The task is to find which of 8 crystals that contain iodine has a minimum direct gap of 2.246 eV, to within 0.100 eV. The minimum direct gap is calculated for one candidate at a time with G0W0@LDA in ABINIT 10.8.3. All structures were first relaxed at the LDA level.

The following table gives the known mean atomic mass for every candidate.

| candidate | structure | mean atomic mass (u) |
|---|---|---|
| BaHI | P4/nmm | 88.41 |
| Sr2IBr3 | P-6m2 | 90.31 |
| LiICl2 | R-3m | 51.19 |
| NaICl2 | R-3m | 55.20 |
| CuSbI4 | P2/m | 115.48 |
| CsBa2PI2 | P-6m2 | 115.39 |
| K3ICl2 | P-6m2 | 52.52 |
| CsICl2 | R-3m | 82.68 |

In crystals that contain iodine, earlier calculations show the minimum direct gap tending to be smaller when the mean atomic mass is higher. Candidates are chosen with this in mind. The first calculation, for CuSbI4, yields 0.985 eV. Next comes Sr2IBr3, chosen for its lower mean atomic mass of 90.31 u because the last result was too low, and it yields 5.288 eV. The last two results, joined by a straight line, point to a mean atomic mass of about 108.10 u. CsBa2PI2, with 115.39 u, is the closest remaining candidate and gives 2.268 eV. This crystal fits the target, and the search stops here.